**Density of Li2HfF6 (P-31m) as a function of pressure**

For Li2HfF6 (P-31m), the pressure is sought that gives a density of 5.74 g/cm³, with a tolerance of 0.03 g/cm³. All runs use HISS+SOC in the unnamed code. Calculations can be carried out at the following settings only: 0, 3, 6 and 9 GPa.

The first run is made at 0 GPa and gives 5.14 g/cm³. At this stage the result is too low, and pressure raises the density. Setting 3 GPa is therefore run next. It gives 5.37 g/cm³. On a linear estimate the target lies at about 7.8 GPa. Of the settings available, 9 GPa is nearest. It gives 5.73 g/cm³. With this result inside the tolerance, the search is concluded.

The following table lists the runs in full, in the order in which they were done.

```
pressure (GPa)  density (g/cm³)
0                          5.14
3                          5.37
9                          5.73
```